Among 12 crystals of space group R3, one is sought whose formation energy equals -2.141 eV/atom to within 0.080 eV/atom. Candidates are calculated one by one with PBEsol in VASP.

For each candidate, the volume per atom is already available from previous calculations.

```
candidate	volume per atom (Å³)
GaAu4Sn	18.52
TaWMoAs3	16.29
Pt3TeSe3S2	20.13
V2AgHO6	10.41
NbAg2BiO6	13.60
NaNb2AgO6	11.96
SnSb2O6	15.05
TiAlBi2O6	11.60
NbVMn2O6	10.78
Ta3MoS6	17.15
ZnSn2PbO6	12.62
Li2TaSbS6	19.05
```

Earlier results for crystals of space group R3 show that those with a larger volume per atom mostly have a higher formation energy. This guides the choice.

SnSb2O6 is calculated first and gives a formation energy of -1.346 eV/atom.

The result exceeds the target. The next candidate should have a smaller volume per atom, and TiAlBi2O6, at 11.60 Å³, is chosen. It yields -2.155 eV/atom.

This crystal is the one sought, and the search ends.